## Screening crystals of four elements for a target minimum direct gap

The task was to identify which of 9 crystals of four elements has a minimum direct gap of 2.278 eV within 0.090 eV. The minimum direct gap was computed successively for individual candidates with r2SCAN in the unnamed code. Values of the mean nearest-neighbour distance from earlier calculations are collected for all candidates in the following table.

| candidate | mean nearest-neighbour distance (Å) |
|---|---|
| ZnAlNO (Pca2_1) | 1.87 |
| Zn2SiGeAs4 (I-4) | 2.40 |
| Ba2ScTaO6 (P4/mmm) | 2.17 |
| Sc3AlInN5 (Cm) | 2.17 |
| KLaHf2O6 (Fm-3m) | 2.22 |
| Al3BAsP3 (Pmm2) | 2.27 |
| Ba3SrMo4O16 (P1) | 1.92 |
| SrTi2SnO6 (Amm2) | 1.97 |
| Mg2CdHgTe4 (P3m1) | 2.82 |

For crystals of four elements, earlier results indicate that the minimum direct gap is mostly smaller where the mean nearest-neighbour distance is larger. The search made use of this relation.

The search started with Zn2SiGeAs4, whose minimum direct gap comes out as 1.084 eV.

As the result falls short of the target, we turned to a crystal with a smaller mean nearest-neighbour distance, namely Ba2ScTaO6 (2.17 Å), which yields 1.663 eV.

Fitting a straight line to the last two points, the target corresponds to a mean nearest-neighbour distance near 1.93 Å. Ba3SrMo4O16, at 1.92 Å, is the nearest candidate left and yields 4.408 eV.

With the value above the target, the search moved to SrTi2SnO6, a crystal with a larger mean nearest-neighbour distance (1.97 Å), which gives 2.254 eV.

The result lies within the tolerance, and this crystal is therefore the one sought.